Using MACE with MACE-MPA-0, we search for the strain along [110] under uniaxial stress at which Sr2RuSnO6 (I4/m) has a volume per atom of 13.29 Å³, to within 0.01 Å³. Runs can be done at -0.75, 0, +0.75 and +1.5 %, but not at any setting in between or beyond.

A first calculation at 0 % yields 13.24 Å³.

The value we have is too low, and we know that stretching a crystal usually gives it more volume. That points us to +0.75 %. This run gives 13.28 Å³.

This lies within the tolerance, and we stop here after two runs.